### The Fermi velocity of Ti2Ag (I4/mmm) as a function of biaxial strain in the (001) plane

At which biaxial strain in the (001) plane does the Fermi velocity of Ti2Ag (I4/mmm) reach 3.74 ×10⁵ m/s, within 0.03 ×10⁵ m/s? We answered this with calculations using PBEsol in ABINIT 10.8.3. The available runs are restricted to -1, 0, +1 and +2 %, and intermediate settings were not computed.

At 0 %, the starting point, the result is 3.38 ×10⁵ m/s. The value is below the target, but a single run gives no direction, so we tried +1 % next and obtained 3.57 ×10⁵ m/s.

The last two runs, joined by a straight line, suggest roughly +1.9 %, and the nearest setting we could use, +2 %, yields 3.73 ×10⁵ m/s. With this the target of 3.74 ×10⁵ m/s is met within the tolerance, and the search is complete.